Crystals of two elements screened by volume per atom

Among 11 crystals of two elements, a crystal with a volume per atom of 26.8 Å³, within 0.5 Å³, was sought. Candidates were calculated one after another with r2SCAN+D3(BJ) in VASP.

The table below gave the known mean atomic mass of each candidate.

```
candidate   structure  mean atomic mass (u)
PbO              Pbcm                111.60
GeSe2            R-3m                 76.86
BP           wurtzite                 20.89
BaI2            P-62m                130.38
Ag3Sn      Cu3Au type                110.58
HgCl           I4/mmm                118.02
ZnSe           P4/nmm                 72.18
SbP5               Cm                 46.10
InSe             C2/m                 96.90
GaTe             C2/m                 98.66
TiS2             R-3m                 37.33
```

Since earlier results for crystals of two elements had mostly paired a higher mean atomic mass with a larger volume per atom, this relation was used to pick the next candidate.

1. The first candidate was SbP5, with a volume per atom of 21.5 Å³.
2. The value lay below the target. ZnSe, with a higher mean atomic mass of 72.18 u, was calculated next and gave 22.1 Å³.
3. Since the value was below the target, the search moved to a higher mean atomic mass with InSe, at 96.90 u, which gave 26.9 Å³.

The result matched the target of 26.8 Å³ within the tolerance, so this crystal was the one sought.